Using PBE in VASP, I searched for the pressure at which Ni3PdSi2 (P-3m1) has a lattice parameter a of 3.9199 Å, with a tolerance of 0.0010 Å. It should be said that runs could only be carried out at 0, 1.5, 3, 4.5 and 6 GPa, and no intermediate settings were considered.

The search began with a run at 1.5 GPa, giving 3.9405 Å. It is known that pressure usually shortens the lattice parameters. As the result up to this point was too high, this pointed towards 4.5 GPa, which gave 3.9266 Å. A straight line through the last two runs reaches the target at about 5.9 GPa. The nearest available setting is 6 GPa, which gives 3.9198 Å. This is within the tolerance, so the search ended here.

The runs are set out below in the order they were done.

```json
[
  {"pressure (GPa)": 1.5, "a (Å)": 3.9405},
  {"pressure (GPa)": 4.5, "a (Å)": 3.9266},
  {"pressure (GPa)": 6, "a (Å)": 3.9198}
]
```